**The lattice parameter c of Hg3Te2S (P3m1) as a function of share of Hg replaced by Zn**

Problem: determine the share of Hg replaced by Zn that gives Hg3Te2S (P3m1) a lattice parameter c of 10.886 Å ± 0.030 Å. Method: Stillinger-Weber, as run in LAMMPS. Only the settings 0, 11.1, 44.4, 77.8 and 100 % can be computed.

The search starts at 11.1 %. The result there is 10.810 Å. With the value below the target and no trend yet known, the next run is at 77.8 %. It yields 10.380 Å. The last step went the wrong way. The next run is therefore on the other side, at 0 %, and gives 10.891 Å. The target is reached within the tolerance after three runs, and the search ends here. Interpolation between the calculated points puts exactly 10.886 Å near 0.7 %.